For Sr2HfRuO6 (P4/mbm), the biaxial strain in the (001) plane is varied until the calculated density equals 7.59 g/cm³ within 0.02 g/cm³. All runs use LDA in VASP. Calculations are available only at the settings -2, -1, 0, +1 and +2 %.

A first calculation at 0 % gives a value of 7.48 g/cm³.

The value so far is too low. Since stretching a crystal usually lowers its density, the next run used -2 %, which gave 7.70 g/cm³.

A straight line fitted to the previous two runs crosses the target at about -1.0 %. The next calculation uses the closest available setting, -1 %, and yields 7.59 g/cm³.

This meets the target of 7.59 g/cm³ within the tolerance, and the search concludes after three runs.